At which pressure does the lattice parameter b of W4MoN5 (Cm) come to 2.838 Å, within 0.001 Å? This was determined from r2SCAN calculations performed in VASP 6.6.1. Runs are available at 0, 4, 8 and 12 GPa and at no other settings.

An initial calculation at 0 GPa returned 2.859 Å.

The value obtained so far was too high. Since pressure usually shortens the lattice parameters, the next run used 8 GPa, which gave 2.838 Å.

The result is within the tolerance, and no further runs were needed. In total the search took two runs.